### Value of the pressure for a chosen lattice parameter a in CdO (rock salt)

Which pressure gives CdO (rock salt) a lattice parameter a of 4.666 Å, within 0.004 Å? Runs with PBEsol in VASP settle the question. Calculations are available only at the following settings: 0, 2, 4, 6 and 8 GPa.

The first run, at 0 GPa, gives 4.707 Å.

It is known that pressure usually shortens the lattice parameters. As the value is too high, the search moves to 2 GPa and obtains 4.686 Å.

A straight line through the last two runs reaches the target at about 3.9 GPa. The nearest available setting, 4 GPa, gives 4.667 Å.

This is within the tolerance, which ends the search after three runs.